## Selecting one of the crystals of space group P4/mmm that contain ruthenium by its density of states near the Fermi level

The question here is which of 8 crystals of space group P4/mmm that contain ruthenium has a density of states near the Fermi level of 0.83 states/eV per atom, to within 0.03 states/eV per atom. I calculated the density of states near the Fermi level of the candidates one after another with LDA (VWN), using FLEUR MaX-R8.1. Before these calculations, I had relaxed all structures with r2SCAN. The candidates and their known mean atomic masses are shown in the table below.

| candidate | mean atomic mass (u) |
|---|---|
| TaRuPb2O6 | 79.2 |
| PtRu | 148.1 |
| KScRu2O6 | 38.2 |
| TiTaRu2 | 107.7 |
| NiRu | 79.9 |
| SrCaRu2O6 | 42.6 |
| TiAlRu2 | 69.2 |
| TiNbRu2 | 85.7 |

Within crystals of space group P4/mmm that contain ruthenium, earlier calculations show that the density of states near the Fermi level mostly rises together with the mean atomic mass, such that a higher mean atomic mass means a higher density of states near the Fermi level. The search followed this trend. The first candidate was KScRu2O6, for which I obtained a density of states near the Fermi level of 0.55 states/eV per atom. The result lies below the target, which calls for a higher mean atomic mass. I took TiAlRu2, at 69.2 u, and its calculation gave 0.63 states/eV per atom. A straight line through the last two results puts the target at a mean atomic mass of about 146.7 u. Of the remaining candidates, PtRu comes closest, at 148.1 u, and it gave 1.38 states/eV per atom. A linear estimate from the last two results places the target near a mean atomic mass of 90.2 u. The nearest remaining candidate is TiNbRu2, with 85.7 u, which gave 0.81 states/eV per atom. This crystal is therefore the one I was looking for.